### Screening crystals of space group P-3m1 for a target elastic constant C11

This search targets an elastic constant C11 of 274.5 GPa, within 20.0 GPa, among 12 crystals of space group P-3m1. Each candidate is calculated separately with r2SCAN in the unnamed plane-wave code. Previous calculations provide the following values of mean nearest-neighbour distance for the candidates:

\begin{tabular}{lr}
\hline
candidate & mean nearest-neighbour distance (Å) \\
\hline
NiAgSn2 & 2.63 \\
Eu3Te2S & 3.13 \\
Sn3SeS2 & 2.93 \\
Ru2W & 2.60 \\
AlIn2Sb3 & 2.94 \\
AgAuSn2 & 2.82 \\
HfNb2CN2 & 2.21 \\
Ge3SeS2 & 2.72 \\
Mg2GeO4 & 1.85 \\
TaNbC & 2.19 \\
Sr3Zr2RuO9 & 2.18 \\
Zr4Al2CN & 2.46 \\
\hline
\end{tabular}

Earlier results for crystals of space group P-3m1 show that a larger mean nearest-neighbour distance mostly goes with a lower elastic constant C11, which guides the choice of candidates. The first candidate is NiAgSn2, with an elastic constant C11 of 134.0 GPa. Too low: the next candidate needs a smaller mean nearest-neighbour distance. HfNb2CN2, at 2.21 Å, yields 484.4 GPa. A straight line through the last two results puts the target at a mean nearest-neighbour distance of about 2.46 Å. Of the remaining candidates, Zr4Al2CN comes nearest (2.46 Å) and gives 265.3 GPa. The search concludes with this crystal, which matches the target.